# Search over pressure for a set volume per atom in Ti2NiPdSi4 (Pm)

The target is a volume per atom of 14.3 Å³ for Ti2NiPdSi4 (Pm), with a tolerance of 0.1 Å³. The setting varied is pressure. Each run is a PET-OMat-S calculation in UPET. The settings that can be computed are 0, 1.5, 3 and 4.5 GPa.

The search starts at 4.5 GPa. The result there is 13.9 Å³.

So far the result is too low. Since pressure lowers the volume per atom, the search moves to 1.5 GPa. The value there is 14.1 Å³.

Not far enough yet. The next setting is 0 GPa, further in the same direction. It gives 14.3 Å³.

This lies close enough to the target of 14.3 Å³. The search stops after three runs.